Finding a wanted electronic permittivity among crystals of three elements

Which of 10 crystals of three elements has an electronic permittivity of 4.63, within 0.30? To answer this, the electronic permittivity is computed with r2SCAN+D3(BJ), using the unnamed code, for one candidate at a time. Structural relaxation was done separately, with PBE+D3(BJ), before the properties were calculated.

The following table summarizes the band gap of the candidates, as obtained in earlier calculations.

```
candidate,structure,band gap (eV)
WMoSe4,P-6m2,0.9
SnSeS,P3m1,1.0
BiAsF10,P4/m,2.9
Sc2Br3Cl3,R3,3.4
WMoS4,P-6m2,0.9
Sc2I3Br3,R3,2.4
Sc2Br3F3,R3,3.4
Sn2SeS3,P3m1,0.9
Sc2H3Br3,R32,2.2
HfNCl,R-3m,2.5
```

The choice is guided by earlier results for crystals of three elements, in which a larger band gap was mostly accompanied by a lower electronic permittivity.

1. The search begins with Sn2SeS3, and the calculation gives 7.99.
2. The result lies above the target, so the search turns to Sc2H3Br3, whose band gap of 2.2 eV is larger. Its calculated value is 5.86.
3. The last two results, joined by a straight line, indicate a band gap of about 3.0 eV. The next candidate is therefore BiAsF10, whose band gap of 2.9 eV is closest, and the calculation gives 2.22.
4. From the last two results, a linear estimate puts the target at a band gap of about 2.4 eV. The best match among the remaining candidates is Sc2I3Br3, with 2.4 eV. It gives 4.51.

This is close enough to the target of 4.63, and the search among the crystals ends here.